Which of 11 crystals that contain aluminium has an effective electron mass of 0.33 mₑ, within 0.02 mₑ? We calculate the effective electron mass one candidate at a time with rVV10 in the unnamed code. The table shows the minimum direct gap of every candidate, taken from earlier calculations.

```
candidate,structure,minimum direct gap (eV)
Al2PN,P-6m2,1.0
Al2TeSe,R3m,1.0
AlB5As6,P-62m,0.6
Al2B2AsN3,Pmm2,1.2
AlB2PN2,Amm2,1.1
AlGa2B2N5,Imm2,3.0
AlBP2,Amm2,0.9
Al2GaB3N6,P-6m2,1.6
AlGa2In3Se3S3,Cm,0.4
AlB2N3,Fmm2,3.6
Al3B4N7,Cm,3.3
```

Earlier results for crystals that contain aluminium show that those with a larger minimum direct gap mostly have a larger effective electron mass, and this guides the choice. Our first calculation, for Al2B2AsN3, yields an effective electron mass of 0.41 mₑ. Too high. We therefore turn to AlB5As6, whose minimum direct gap is smaller at 0.6 eV, and obtain 0.33 mₑ. This crystal is the one the search looks for, so it ends here.